Target lattice parameter b of Hf2TiVO8 (Pmm2): search over pressure

At which pressure does the lattice parameter b of Hf2TiVO8 (Pmm2) reach 3.882 Å, within 0.001 Å? Calculations with r2SCAN in VASP answer this. Runs are possible only at the following settings: 0, 1.5, 3 and 4.5 GPa.

At 0 GPa the result is 3.904 Å. The value so far is too high. Since pressure usually shortens the lattice parameters, the next run uses 3 GPa, which gives 3.889 Å. By a straight line through the last two runs, the target lies near 4.4 GPa. At 4.5 GPa, the nearest available setting, the result is 3.882 Å. This is within the tolerance. The search is complete after three runs.